The target is a density of 5.728 g/cm³ for NbWMo2S8 (P-6m2), to within 0.010 g/cm³. Runs with PBE+D3(BJ) in GPAW at different values of the pressure are used to locate it. The available settings for this search are 0, 0.5, 1 and 1.5 GPa, so the answer has to be taken from these alone.

We begin at 0 GPa, which yields 5.705 g/cm³. Because pressure raises the density, a result that is too low tells us which side of the range to try next. We therefore choose 0.5 GPa and obtain 5.760 g/cm³. No setting among those available is within the tolerance. The results for the neighbouring settings 0 GPa and 0.5 GPa enclose the target of 5.728 g/cm³, and the nearer one is 0 GPa with 5.705 g/cm³. If the result varies linearly between them, the target corresponds to about 0.21 GPa.